The task is to find, among 12 films that contain zinc, one with a band gap of 2.032 eV, to within 0.100 eV. Each candidate needs its own PBEsol calculation in the unnamed code. Earlier calculations give the mean nearest-neighbour distance for every candidate. We collect these values in the following table.

\begin{tabular}{lrrr}
\hline
candidate & crystal structure & film & mean nearest-neighbour distance (Å) \\
\hline
Zn2BeTeSe2(11-20) & P3m1 & 9.9 Å & 2.33 \\
TiZnO3(10-11) & R-3 & 16.7 Å & 1.87 \\
Zn3Hg3Te2Se4(100) & – & 11 Å, Te at the surface & 2.50 \\
MgZn4S5(100) & Imm2 & 3.8 Å & 2.25 \\
ZnGa2Ni(10-10) & P-3m1 & 10.0 Å & 2.36 \\
Li6ZnAg(10-10) & R-3m & 5.2 Å & 2.64 \\
Mg5Zn10Te9S6(100) & – & 11 Å, S at the surface & 2.47 \\
Mg2Zn2CdS5(11-20) & R3m & 7.9 Å & 2.33 \\
ZnSe(11-20) & R3m & 8.0 Å & 2.38 \\
Zn3Hg2SeS4(11-20) & – & 8 Å, Se at the surface & 2.35 \\
MgZn2CdS4(11-20) & P3m1 & 5.9 Å & 2.31 \\
Mg2Zn2TeSe3(11-20) & – & 8 Å, Te at the surface & 2.45 \\
\hline
\end{tabular}

Earlier results for films that contain zinc show that a larger mean nearest-neighbour distance mostly goes with a smaller band gap. We use this to choose the next candidate. The search begins with MgZn4S5(100). The calculation yields a band gap of 2.962 eV. Since the value exceeds the target, ZnSe(11-20) comes next, with a larger mean nearest-neighbour distance of 2.38 Å. It gives 2.041 eV. The value is close enough to 2.032 eV, so this crystal is the answer.